Density across crystals that contain cobalt: looking for a match to the target

Which of 16 crystals that contain cobalt has a density of 7.798 g/cm³, within 0.300 g/cm³? The density was calculated with MACE-MPA-0 in MACE, one candidate at a time. The table below gives the mean atomic mass of each candidate, which is known beforehand.

```
candidate   structure  mean atomic mass (u)
MnCoPt6          Pmm2                   161
AlCoNi6        P4/mmm                    55
CoCuP4            P-1                    41
Mn3Co5           P3m1                    57
TiCoNiSnO6         R3                    38
SrCoSO           Cmcm                    49
Fe3Co2Rh         Pmma                    65
AlGaFe2Co4     P4/nmm                    56
Co3Pt2Mo5      P4/mmm                   105
FeCoSn2          P2/m                    88
CoNi2Pt          C2/m                    93
ZnCo2Sn        P4/mmm                    75
CoNiSiS4           Cm                    39
Ti2Al3Co         Pmm2                    39
Co10NiCu         P3m1                    59
Co2NiPtSi4         Pm                    60
```

Within crystals that contain cobalt, the mean atomic mass and the density have mostly risen together in earlier results: a higher mean atomic mass, a higher density. That helps decide where to look.

Starting with CoCuP4, the calculated density is 4.703 g/cm³.

That is too low, so a crystal with a higher mean atomic mass comes next: Fe3Co2Rh, with a mean atomic mass of 65 u. It gives 8.674 g/cm³.

The last two results, joined by a straight line, suggest a mean atomic mass of about 60 u. The nearest candidate still available is Co2NiPtSi4 at 60 u. It gives 7.930 g/cm³.

This crystal is the one we were looking for, so the search stops here.